Worked exercise: using PBEsol in the unnamed code, determine the biaxial strain in the (001) plane for which the density of Ta3PtSi4 (Pm) equals 11.709 g/cm³ to within 0.008 g/cm³. Only the settings -1, 0, +1 and +2 % can be computed. Intermediate values are not available.

At +1 % the calculation gives 11.646 g/cm³.

Our value is too low at this stage. Since stretching a crystal usually lowers its density, the next setting to try is 0 %, and it gives 11.708 g/cm³. We are within the tolerance, so the search is complete.